Which biaxial strain in its plane brings the electron affinity of MoSe2 (single layer) to 3.92 eV, give or take 0.03 eV? The answer comes from LAK calculations in VASP. Results are available for -2, -1, 0, +1 and +2 %, and nowhere in between.

First, at 0 %: 4.08 eV. One run cannot show the direction, and this one came out too high. The next run, at +1 %, gives 4.23 eV. The last two runs, joined by a straight line, point to about −1.1 %. The nearest setting available is −1 %, and it gives 3.92 eV. With the target of 3.92 eV met within the tolerance, the search ends.